## Finding a match for a given band gap in crystals of space group P31c

Which of these 9 crystals of space group P31c has a band gap of 2.275 eV, within 0.200 eV? We calculate the band gap one candidate at a time, using PBEsol in VASP 6.6.1. The candidates and their mean nearest-neighbour distance, as found in earlier calculations, are as follows.

\begin{tabular}{lr}
\hline
candidate & mean nearest-neighbour distance (Å) \\
\hline
Ge3As4 & 2.471 \\
KAlGeO4 & 1.916 \\
Si3As4 & 2.376 \\
Ge3P4 & 2.336 \\
Si3N4 & 1.732 \\
KAlSiO4 & 1.832 \\
AlGa2Ag3S6 & 2.405 \\
Si3Sb4 & 2.612 \\
Ge3Sb4 & 2.697 \\
\hline
\end{tabular}

Earlier results on crystals of space group P31c are used here. In that group, the band gap is mostly smaller where the mean nearest-neighbour distance is larger.

Ge3As4 is calculated first and gives 0.000 eV.

Too low. Next is a crystal with a smaller mean nearest-neighbour distance: KAlSiO4, at 1.832 Å. It gives 4.524 eV.

Too high. We choose Ge3P4, with a larger mean nearest-neighbour distance of 2.336 Å. It gives 0.154 eV.

Too low, so we look for a smaller mean nearest-neighbour distance. KAlGeO4 has 1.916 Å. It gives 3.800 eV.

Search closed. Based on the results so far and the search rule, the target crystal should have a mean nearest-neighbour distance between 1.916 Å and 2.336 Å. No untried candidate falls in that range. The closest result was that of KAlGeO4, at 3.800 eV.